For MgO (rock salt), the share of Mg replaced by Zn that gives a bulk modulus of 153 GPa, within 1 GPa, is sought with PBE calculations in VASP. The search is limited to runs at 0, 25, 50, 75 and 100 %.

The first run, at 75 %, gives 163 GPa. This is above the target. To find the direction, a second run follows at 50 %, giving 159 GPa. Not far enough yet. Continuing to 0 % gives 153 GPa. That meets the target of 153 GPa within tolerance. The search stops here, after three runs.